Calculations with PBE in GPAW 26.7.0 were used to find the pressure at which the density of states near the Fermi level of NiIrRu2 (P2/m) came to 1.260 states/eV per atom, to within 0.006 states/eV per atom. Runs were available for 0, 5, 10 and 20 GPa, and only for these.

The run at 20 GPa came first and yielded 1.171 states/eV per atom. The value from the first run was too low. That run had used an extreme setting, so all remaining settings lay on one side of it, and 5 GPa came next, giving 1.262 states/eV per atom. This was within the tolerance, and the search ended after two runs. By interpolating between the runs, the setting for exactly 1.260 states/eV per atom was estimated at about 5.33 GPa.